The goal is a band gap of 4.427 eV, to within 0.200 eV, among 10 crystals that contain silicon. Candidates are calculated one after another with PBE+D3(BJ) in GPAW. Before the property calculations, each structure was relaxed with PBEsol.

The candidates and their known mean atomic mass:

| candidate | structure | mean atomic mass (u) |
|---|---|---|
| SiO2 | P3_221 | 20.0 |
| Si2N2O | Cmc2_1 | 20.0 |
| Si3Pb3N8 | R3 | 58.4 |
| Si2GeSnO8 | Cmmm | 31.3 |
| ZnSiBi2 | I-42d | 127.9 |
| SiO2 | I-4m2 | 20.0 |
| Mg2SiH2O5 | Imm2 | 15.9 |
| SiC | rock salt | 20.0 |
| ZnSiN2 | Pna2_1 | 30.4 |
| SiO2 | C222_1 | 20.0 |

The mean atomic mass serves as a guide here, since earlier results for crystals that contain silicon show that a higher mean atomic mass mostly comes with a smaller band gap.

1. The calculation for ZnSiN2, the first candidate, yields 3.444 eV.
2. Too low, so next comes a crystal with a lower mean atomic mass: Mg2SiH2O5, at 15.9 u. It gives 4.475 eV.

This is the crystal that was looked for. Total: two runs.